The aim was to find the biaxial strain in the (001) plane at which the band gap of ZnS (zinc blende) reached 1.85 eV, within 0.01 eV. Calculations with PBEsol in VASP 6.6.1 were used. Runs were possible only at -1.5, 0, +1.5 and +3 %.

At +1.5 %, the first run gave 1.96 eV.
Too high, but one point did not fix the direction. A second run at +3 % gave 1.85 eV.
This was close enough to 1.85 eV to end the search. In total it took two runs.